We want to know the strain along [010] under uniaxial stress for which the density of W2Te3Se (Pm) comes to 9.160 g/cm³ within 0.006 g/cm³. Calculations with rev-vdW-DF2, carried out in VASP 6.6.1, will tell us. The set of possible settings is fixed: runs can be made at -1.5, 0, +1.5 and +3 %, but not at any other value.

At 0 %, where we start, the calculation gives 9.206 g/cm³. Our current result is too high, and we know that stretching a crystal usually lowers its density. This tells us which side of the range to search, and the next run, with +3 %, gives 9.146 g/cm³.

Since the results at 0 % and +3 % bracket the target, the next run is at +1.5 %, in between, and gives 9.178 g/cm³. The search ends without a match. The neighbouring settings +1.5 % and +3 % give results on either side of the target of 9.160 g/cm³, but neither falls within the tolerance. The closer of the two is +3 %, with 9.146 g/cm³, and a straight line between the two results would reach the target at about +2.3 %.